Which of 14 sheets that contain tantalum has a work function of 5.50 eV, within 0.05 eV? The work function is calculated with PBEsol in VASP, one candidate at a time. Table: mean nearest-neighbour distance of each candidate, from earlier calculations.

```
candidate     mean nearest-neighbour distance (Å)
TaMoTe4                                     2.729
Ta2SiS2                                     2.496
TaMoSe4                                     2.543
Ta2MoS6                                     2.424
Ta4BiSb3Se16                                2.614
TaMoS4                                      2.414
Ta2SnS6                                     2.494
LiTa2S4                                     2.469
TaAlTe4                                     2.759
TaNbS4                                      2.454
Ta2SiSe2                                    2.547
TiTaS4                                      2.438
ZrHf2TaSe8                                  2.621
TaCrTe4                                     2.686
```

The mean nearest-neighbour distance serves as a guide here, since earlier results for sheets that contain tantalum show that a larger mean nearest-neighbour distance mostly comes with a smaller work function.

We start with Ta2SiSe2 and obtain 4.76 eV. The value falls short of the target, so the next candidate has a smaller mean nearest-neighbour distance. TaMoS4, at 2.414 Å, gives 5.98 eV. Linear estimate: mean nearest-neighbour distance ≈ 2.466 Å. Closest remaining candidate: LiTa2S4, at 2.469 Å. Result: 5.75 eV. The linear estimate is a mean nearest-neighbour distance of about 2.529 Å. Of the remaining candidates, TaMoSe4 comes closest with 2.543 Å, and it gives 5.46 eV. This crystal is the one sought, and the search ends here.